Th3Si2 (P4/mbm): reaching a target in-plane stress by varying the biaxial strain in the (100) plane

The question here is at which biaxial strain in the (100) plane the in-plane stress of Th3Si2 (P4/mbm) reaches -1.2 GPa, within 0.3 GPa. Calculations with SevenNet-l3i5 in SevenNet 0.13.0 answer it. One thing to be aware of is that the setting cannot be varied freely. Runs are possible at -2, -1, +1 and +2 % and at no other values.

The first run, at +1 %, gives 1.3 GPa.
The current result is too high, and more stretching needs more tensile stress. Putting those two together, the next setting to try was -1 %. It gave -1.3 GPa.
That is close enough to -1.2 GPa, so no further runs were needed.